The question is which biaxial strain in the (0001) plane brings the density of Si5Ge3 (P3m1) to 3.64 g/cm³, within 0.01 g/cm³. Calculations with PBE+rVV10L in VASP 6.6.1 answer it. The available settings are -3, -2, -1 and 0 %. No others can be run.

At 0 %, the first result is 3.46 g/cm³. The value so far is too low. It is known that stretching a crystal usually lowers its density. This points to -1 %. The run there gave 3.52 g/cm³. The linear estimate from the last two runs is about -3.0 %. The closest setting on offer is -3 %. The result is 3.64 g/cm³. The search is done. The setting -3 % gives 3.64 g/cm³, which meets the target.